# Finding the pressure that gives AgBr (rock salt) the wanted minimum direct gap

For AgBr (rock salt), the minimum direct gap should come to 4.0 eV, within 0.1 eV, and the task is to find the pressure that does this. Calculations are made with HSE06@PBE in GPAW. All structures had first been relaxed using r2SCAN. The calculations can be set up at 0, 1.5, 3 and 6 GPa, and at no other settings.

At 1.5 GPa the result is 3.7 eV. The value is too low, but one point does not show the direction. I try 0 GPa next, which gives 3.6 eV. From the last two runs, a linear estimate gives 6.0 GPa. The closest setting available is 6 GPa, and it gives 4.0 eV. This meets the target of 4.0 eV within the tolerance, which ends the search.

The runs described so far are listed below in the order in which they were done.

```
pressure (GPa)  minimum direct gap (eV)
1.5                                 3.7
0                                   3.6
6                                   4.0
```